# Which of the crystals that contain phosphorus comes closest to the wanted volume per atom

This page tracks a search through 12 crystals that contain phosphorus for a volume per atom of 10.67 Å³ within 0.60 Å³, with each candidate calculated separately in Quantum ESPRESSO at the PBE+D3(BJ) level.

Each candidate's mean atomic mass is known in advance, as shown in the following table.

```
candidate          mean atomic mass (u)
Al5InP6 (P31m)                    36.30
Na5PH2 (P4/mmm)                   18.49
Ca3BiP (P-6m2)                    72.04
Zn2PBr (P3m1)                     60.41
GaSbP2 (P3m1)                     63.36
AlBPN (R3m)                       20.69
AlP3N4 (Pmm2)                     21.99
AlGaP2N4 (Pmm2)                   26.84
AlB3P4 (Imm2)                     22.91
GaBSbP (R3m)                      58.32
Al2As3P4N3 (P3m1)                 37.05
Al2PN (R3m)                       24.74
```

The choice is guided by a pattern seen in earlier results for crystals that contain phosphorus: a higher mean atomic mass mostly comes with a larger volume per atom.

A first calculation for GaSbP2 gives a volume per atom of 24.96 Å³. Because the result is too high, we choose AlGaP2N4 next, whose mean atomic mass of 26.84 u is lower. Its value is 11.03 Å³. This crystal therefore fulfils the search, which ends after two runs.